Screening films that contain aluminium for a chosen value of the electron affinity

Which of 13 films that contain aluminium has an electron affinity of 3.4 eV, to within 0.1 eV? We calculate the electron affinity with r2SCAN in VASP 6.6.1, one candidate at a time. We already have the mean nearest-neighbour distance for each candidate from previous calculations:

| candidate | crystal structure | film | mean nearest-neighbour distance (Å) |
|---|---|---|---|
| LuScAlN3(010) | Imm2 | 4.5 Å | 2.104 |
| AlGa2Sb3(100) | I-4m2 | 8.8 Å | 2.650 |
| Al2In2BP5(010) | Cm | 5.8 Å | 2.220 |
| AlGa2In2P5(11-20) | R3m | 4.0 Å | 2.345 |
| Al4GaSb4As(010) | Cm | 4.3 Å | 2.530 |
| Al2O3(100) | C2/m | 5.8 Å | 1.782 |
| Al3Sb2As(010) | Imm2 | 12.7 Å | 2.532 |
| InAlSb2(11-20) | P3m1 | 8.9 Å | 2.702 |
| Al2GaAsP2(010) | Imm2 | 7.8 Å | 2.350 |
| Al2InSbAs2(100) | Imm2 | 8.4 Å | 2.507 |
| Sc2AlIn3N6(010) | C2/m | 9.6 Å | 2.126 |
| Al2CO(11-20) | P-6m2 | 3.5 Å | 1.890 |
| AlInP2(100) | P-4m2 | 14.0 Å | 2.422 |

Earlier results for films that contain aluminium show that those with a larger mean nearest-neighbour distance mostly have a larger electron affinity. This guides the choice of the next candidate. The first candidate is AlGa2In2P5(11-20), with an electron affinity of 3.6 eV. The result lies above the target. We therefore move to Al2In2BP5(010), with a smaller mean nearest-neighbour distance of 2.220 Å, and obtain 4.9 eV. This is a step in the wrong direction: Al2In2BP5(010) departs from the target despite the rule of thumb. So the mean nearest-neighbour distance does not decide everything, and we carry on. To bring the value down, we pick Al2O3(100), whose mean nearest-neighbour distance of 1.782 Å is smaller. This yields 2.1 eV. The linear estimate from the last two results places the target near a mean nearest-neighbour distance of 1.985 Å. The closest remaining candidate is Al2CO(11-20), at 1.890 Å, which yields 3.1 eV. The result lies below the target. We therefore move to LuScAlN3(010), with a larger mean nearest-neighbour distance of 2.104 Å, and obtain 2.0 eV. The result for LuScAlN3(010) moved away from the target, against the rule of thumb, so the mean nearest-neighbour distance is evidently not all that counts. We continue the search. To bring the value up, we pick Sc2AlIn3N6(010), whose mean nearest-neighbour distance of 2.126 Å is larger. This yields 3.4 eV. Since the result lies within the tolerance, this is the crystal sought and no further candidates need checking.